The search covers 12 crystals of space group P-62m and seeks a net spin moment per atom of 0.748 μB, within 0.050 μB. Each step is one PBEsol calculation in Quantum ESPRESSO. Table: density of states near the Fermi level for each candidate, from earlier calculations.

\begin{tabular}{lr}
\hline
candidate & DOS within 0.2 eV of the Fermi level (states/eV per atom) \\
\hline
NbMnSi & 0.678 \\
MnCuP & 0.682 \\
V3As2Se3 & 0.758 \\
ScV3As5 & 0.806 \\
MnRhGe & 0.504 \\
MnFeAs & 0.562 \\
Co5Cu & 0.731 \\
TaMnSi & 0.598 \\
MnCoP & 0.594 \\
V3P2Se3 & 0.811 \\
MnRuAs & 0.486 \\
MnNiP & 0.599 \\
\hline
\end{tabular}

In earlier results for crystals of space group P-62m, densities of states near the Fermi level and net spin moments per atom mostly move in opposite directions. A higher density of states near the Fermi level thus suggests a smaller net spin moment per atom.

Starting with V3P2Se3, the calculation gives 0.273 μB. The result is below the target. A lower density of states near the Fermi level is needed, so MnCuP (0.682 states/eV per atom) comes next and gives 0.517 μB. By a straight line through the last two points, the target lies near a density of states near the Fermi level of 0.560 states/eV per atom. MnFeAs, with 0.562 states/eV per atom, comes closest and gives 1.412 μB. The last two results give a linear estimate of about 0.651 states/eV per atom for the density of states near the Fermi level. Among the rest, NbMnSi (0.678 states/eV per atom) is nearest. It gives 0.215 μB. A straight line through the last two results puts the target at a density of states near the Fermi level of about 0.626 states/eV per atom. Of those left, MnNiP (0.599 states/eV per atom) is nearest and gives 0.748 μB. This crystal meets the target 0.748 μB, and the search ends.